To find which of 11 crystals of space group F-43m has a density of 10.9 g/cm³ within 0.3 g/cm³, candidates are calculated one at a time with WC in SIESTA. The table below gives the mean atomic mass of every candidate, which is known in advance.

| candidate | mean atomic mass (u) |
|---|---|
| AlCu2Ag | 65 |
| Ni2AgSn | 86 |
| CuSO4 | 27 |
| Ni2CuSn | 75 |
| Li2AlAg | 37 |
| Si5GeN8 | 23 |
| PtTeS | 118 |
| Ni2AuSn | 108 |
| CoNi2Sn | 74 |
| InNi4Bi | 93 |
| TaRuGePbO6 | 66 |

Among crystals of space group F-43m, a higher mean atomic mass has mostly gone with a higher density in earlier results, and the search uses this as a guide. The first candidate is AlCu2Ag, with a density of 8.0 g/cm³. The result is below the target. The next candidate, InNi4Bi, has a higher mean atomic mass of 93 u and gives 10.8 g/cm³. With this result the target is met, and the search among the crystals is complete.